Exercise: at which biaxial strain in the (001) plane does the volume per atom of RbBr (rock salt) reach 40.45 Å³, within 0.10 Å³? Calculations with MS2 in GPAW 26.7.0 answer this. We may compute the crystal at -1.6, -0.8, 0, +0.8 and +1.6 % and at no other setting.

The first run, at 0 %, gives 41.67 Å³.

With the value too high and given that stretching a crystal usually gives it more volume, the search moves to −0.8 %. Result: 41.08 Å³.

A straight line through the last two runs reaches the target at about −1.65 %. The nearest available setting is −1.6 %, which gives 40.50 Å³.

This is within the tolerance, and the search stops here, after three runs.